The question is at which pressure the mean nearest-neighbour distance of AlIn2SbAs2 (P3m1) reaches 2.5838 Å, within 0.0030 Å. I answered it with r2SCAN calculations in VASP 6.6.1. The settings available are 0, 1, 2 and 3 GPa. No other values can be run.

At 0 GPa the result is 2.6226 Å. The value so far is too high. Since pressure usually brings the atoms closer together, the next setting to try is 2 GPa, and that gives 2.5921 Å. Fitting a straight line to the last two runs suggests 2.5 GPa. The closest setting on offer is 3 GPa, and the result is 2.5786 Å. No setting hits the target. The neighbouring settings 2 GPa and 3 GPa give results on either side of 2.5838 Å, but neither is within the tolerance. The closer one is 3 GPa, with 2.5786 Å. A straight line between the two results reaches 2.5838 Å at about 2.6 GPa.